The target is a band gap of 5.0 eV, within 0.1 eV. There are 10 crystals that contain sulfur to choose from. Each is calculated in turn with HSE06@PBE in GPAW. These calculations start from structures relaxed with a different method, PBEsol.

The following table lists the candidates with their mean atomic mass, known beforehand.

| candidate | mean atomic mass (u) |
|---|---|
| Hf2SN2 (P-3m1) | 83.4 |
| Zn6TeS5 (P3m1) | 56.7 |
| AlGaS3 (R-3c) | 38.6 |
| ZrHf3S8 (P-42m) | 73.6 |
| Si2SnS5O (P1) | 39.0 |
| Ca2MgSO6 (Fm-3m) | 23.3 |
| ZnAg2C4S4N4 (C2/c) | 34.2 |
| Mg3Zn3Cd4Hg2S12 (P31m) | 62.7 |
| Cd2SeS (R3m) | 84.0 |
| La8SeS7O4 (Pm) | 73.9 |

For crystals that contain sulfur, earlier results link the mean atomic mass and the band gap. A higher mean atomic mass mostly means a smaller band gap. The choice of candidates follows this rule. The search begins with Si2SnS5O. Its band gap is 2.7 eV. Since the value is too low, we move to a lower mean atomic mass. The candidate is Ca2MgSO6 (23.3 u), which gives 4.9 eV. The target of 5.0 eV is met by Ca2MgSO6, with 4.9 eV, after two runs.